This part of the data set records a search for the pressure that brings the lattice parameter c of TaMo7 (C2/m) to 5.3671 Å, to within 0.0050 Å, using calculations with LDA in GPAW. Runs can be carried out at 0, 4, 8 and 16 GPa and at no other settings.

At 0 GPa, the starting point, the calculation yields 5.4004 Å. The result up to here was too high. Given that pressure usually shortens the lattice parameters, the appropriate next setting was 4 GPa, and it gave 5.3755 Å. Since the last change helped but did not go far enough, the next calculation is placed at 8 GPa, beyond the previous setting. It gives 5.3521 Å. No setting met the tolerance. 4 GPa and 8 GPa are neighbouring settings whose results lie on either side of the target of 5.3671 Å, but neither comes close enough. The closer of the two is 4 GPa, with 5.3755 Å, and a straight line between the two results reaches the target at about 5.4 GPa.